## Mean nearest-neighbour distance of crystals that contain barium: locating a target value

Task: find, among 10 crystals that contain barium, a crystal whose mean nearest-neighbour distance is 1.931 Å (tolerance 0.040 Å). Method: PET-OMAD-S, program: UPET, one candidate per run.

Known in advance for every candidate: the mean atomic mass.

| candidate | mean atomic mass (u) |
|---|---|
| Ba2RuO4 (I4/mmm) | 63 |
| BaMo2PbO8 (I-4) | 55 |
| BaSrHf2O6 (Pmm2) | 68 |
| BaSrPb6 (Fm-3m) | 184 |
| Ba2Hf2P3Cl3 (P-6m2) | 83 |
| BaMoS4 (I4_1/a) | 60 |
| BaPbPI (Pmm2) | 126 |
| BaMgWMoO8 (I-4) | 47 |
| Ba2TiTaO6 (Fm-3m) | 60 |
| BaCu2O2 (I4_1/amd) | 59 |

Earlier results for crystals that contain barium show that those with a higher mean atomic mass mostly have a larger mean nearest-neighbour distance. This guides the choice of the next candidate.

The search begins with Ba2TiTaO6, which gives 2.182 Å. The value is above the target. The next candidate, BaMgWMoO8, has a lower mean atomic mass of 47 u and yields 1.904 Å. This is the crystal that was looked for. The search took two runs.